To find the thickness of a film with (111) faces for which the mean nearest-neighbour distance of Li2Se (antifluorite) is 2.564 Å (within 0.001 Å), I ran a series of PBEsol calculations in GPAW. Only 6.9, 10.3, 13.7 and 17.2 Å can be used as settings.

The first run, at 6.9 Å, gives 2.548 Å. The value from the first run, taken at an end of the range, was too low. The settings left to try all lie on the same side of it. Of these, 10.3 Å is next, with a result of 2.557 Å. The change was in the right direction but too small. Going further, to 17.2 Å, gives 2.569 Å. With the target between the values at 10.3 Å and 17.2 Å, I chose 13.7 Å, which lies between these settings, and obtained 2.564 Å. This is within the tolerance of the target, so I stopped the search here.

I summarize every run from this section in the following table, in the order in which it was made.

<table>
<tr><th>thickness (Å)</th><th>mean nearest-neighbour distance (Å)</th></tr>
<tr><td>6.9</td><td>2.548</td></tr>
<tr><td>10.3</td><td>2.557</td></tr>
<tr><td>17.2</td><td>2.569</td></tr>
<tr><td>13.7</td><td>2.564</td></tr>
</table>